## Matching a target ionisation energy within films that contain sulfur

The aim is to identify, among 14 films that contain sulfur, a crystal with an ionisation energy of 4.855 eV within 0.070 eV, calculating the ionisation energy of one candidate after another with LDA in GPAW. The geometries are taken from an earlier relaxation carried out with PBE.

The following table gives, for each candidate, the band gap obtained in earlier calculations.

| candidate | crystal structure | film | band gap (eV) |
|---|---|---|---|
| Li2SO4(001) | P2_1/c | 8.0 Å | 5.68 |
| CuAgAs2S2(100) | Pmn2_1 | 5.8 Å | 1.00 |
| Ge3TeSeS(010) | Cm | 6.0 Å | 0.93 |
| GaCuS2(110) | I-42d | 5.7 Å | 1.08 |
| SiS2(110) | – | 10 Å, S at the surface | 2.38 |
| CdZnS2(11-20) | P3m1 | 6.0 Å | 2.03 |
| Zn3TeSeS(010) | Cm | 6.1 Å | 1.91 |
| CdHgSeS(11-20) | R3m | 8.6 Å | 0.90 |
| NaS(10-10) | P-62m | 17.7 Å | 0.21 |
| ZnHg2SeS2(11-20) | P3m1 | 4.2 Å | 1.61 |
| Pb5Se3S2(110) | C2/m | 12.3 Å | 0.80 |
| Cd3TeSeS(010) | Cm | 8.8 Å | 1.28 |
| Zn2CdSe2S(010) | Cm | 6.1 Å | 1.72 |
| Si5Se2S8(110) | – | 10 Å, Se at the surface | 2.03 |

Within films that contain sulfur, previous results suggest that a larger band gap usually comes with a higher ionisation energy, so the band gap serves as a guide. Starting with SiS2(110), the calculation gives 6.550 eV. That is too high, so a crystal with a smaller band gap is chosen next: Pb5Se3S2(110), whose band gap is 0.80 eV. It gives 4.838 eV. The result lies within the allowed deviation from the target, and this crystal ends the search.